## Dependence of the in-plane stress of Mg2AlCuSe4 (I-42m) on biaxial strain in the (100) plane

At which biaxial strain in the (100) plane does the in-plane stress of Mg2AlCuSe4 (I-42m) come to -2.05 GPa, within a tolerance of 0.20 GPa? This is established through calculations with r2SCAN+D4+SOC using the unnamed code. Results can be obtained at -3, -1.5, +1.5 and +3 %, and at no other settings.

The starting point is +1.5 %, which gives 0.89 GPa. The result so far is too high. The relation that more stretching needs more tensile stress determines the side on which the search continues, and the calculation at -1.5 % yields -0.97 GPa.

Drawing a straight line through the two most recent runs gives an estimate of about -3.2 %. Of the available settings, -3 % lies nearest, and the run there gives -2.02 GPa. This agrees with the target within the tolerance, so no further calculation is required.